## Search over biaxial strain in the (0001) plane for a wanted density of LuYN2 (P-3m1)

Runs with PBEsol in GPAW were made to find the biaxial strain in the (0001) plane at which LuYN2 (P-3m1) had a density of 9.06 g/cm³, within 0.02 g/cm³. The workflow allowed runs at -1.2, 0, +1.2 and +2.4 % and at no other settings.

The first run, at +2.4 %, gave 8.58 g/cm³.

The run left the value too low. As stretching a crystal usually lowers its density, the setting was moved to +1.2 %, and the result was 8.73 g/cm³.

The last two runs, joined by a straight line, pointed to about -1.4 %. At -1.2 %, the closest available setting, the result was 9.05 g/cm³.

This met the tolerance, and no further runs were needed. In total, three runs were made.

The runs are tabulated below in the order in which they were performed.

<table>
<tr><th>strain (%)</th><th>density (g/cm³)</th></tr>
<tr><td>2.4</td><td>8.58</td></tr>
<tr><td>1.2</td><td>8.73</td></tr>
<tr><td>-1.2</td><td>9.05</td></tr>
</table>